**A target volume per atom among crystals of space group P-3m1 that contain sulfur**

Out of 13 crystals of space group P-3m1 that contain sulfur, one is sought whose volume per atom equals 22.48 Å³ within 0.50 Å³. The volume per atom is computed candidate by candidate with r2SCAN in VASP 6.6.1. The mean atomic mass is already known for every candidate. The table below lists it.

| candidate | mean atomic mass (u) |
|---|---|
| SbAs2Te2S | 93 |
| AlAuS2 | 72 |
| Nb2BiSbS4 | 81 |
| LiCu4S4 | 43 |
| Zn3Se2S | 64 |
| Cd2PbS3 | 88 |
| Ca2MgS3 | 33 |
| In3Te2S | 105 |
| Zr4SeC2S | 62 |
| Zn2PbS3 | 72 |
| La2Se2S | 94 |
| La2TeS2 | 94 |
| Hg2PbS3 | 117 |

Earlier work on crystals of space group P-3m1 that contain sulfur links the mean atomic mass to the volume per atom. Where the mean atomic mass is higher, the volume per atom is mostly larger as well. This guides the selection. The search starts with SbAs2Te2S, which gives 25.00 Å³. This result is too high. A crystal with a lower mean atomic mass is taken next. This is Nb2BiSbS4, with a mean atomic mass of 81 u, and it gives 21.59 Å³. A straight line through the last two results puts the target at a mean atomic mass of about 84 u. Of the remaining candidates, Cd2PbS3 comes nearest, with 88 u. It gives 22.27 Å³. This is the crystal that was looked for. No further candidate needs to be examined.